The question is simple: for which biaxial strain in the (0001) plane does the minimum direct gap of CsMnI3 (P6_3/mmc) come to 2.738 eV, within a margin of 0.005 eV? Calculations with r2SCAN in GPAW 26.7.0 supply the answer. Any answer has to come from a short list, since runs are available at -3.6, -2.4, -1.2 and 0 % and nowhere in between.

Starting at 0 %, we obtain 2.838 eV. The search began at an extreme setting, and the result came out too high. That leaves settings on one side only. Trying -1.2 % next gives 2.812 eV. A linear estimate from the last two runs points to roughly -4.6 %, so the next run is at -3.6 %, the nearest available, giving 2.740 eV. That is within the tolerance, so the search stops here.